The goal is a density of states near the Fermi level of 0.29 states/eV per atom, within 0.02 states/eV per atom. We test 16 crystals that contain scandium one by one, using r2SCAN in GPAW. The table lists the volume per atom of each candidate, taken from earlier calculations.

```
candidate                  volume per atom (Å³)
Sc2ZnSi (P4/mmm)                         18.126
ScSe (rock salt)                         20.352
Sc3TiO6 (P-62m)                          14.061
ScB2 (P6/mmm)                            10.058
ScCu (CsCl type)                         17.024
ScHf5 (P-62m)                            22.628
ScAlAu2 (Heusler)                        17.644
ScRuGe2 (Heusler)                        15.806
ScNi2 (cubic Laves)                      13.414
ScInO3 (cubic perovskite)                12.893
ScNi2Sn (Heusler)                        14.979
ScIn3 (Cu3Au type)                       22.533
ScFeCo (Imma)                            14.305
KScNb2O6 (I-42m)                         12.055
Sc3InB (Pm-3m)                           20.498
Sc2In (P6_3/mmc)                         22.986
```

In earlier results for crystals that contain scandium, a higher density of states near the Fermi level mostly comes with a larger volume per atom. Candidates are chosen with this in mind.

A first calculation, for ScInO3, gives 0.39 states/eV per atom. Since the value is too high, we try KScNb2O6. Its volume per atom of 12.055 Å³ is smaller. The result is 0.59 states/eV per atom. For KScNb2O6, the value went the wrong way. The volume per atom alone does not decide the result. We continue. Since the value is too high, we try ScB2. Its volume per atom of 10.058 Å³ is smaller. The result is 0.28 states/eV per atom. It meets the target within the tolerance. The search ends after three runs.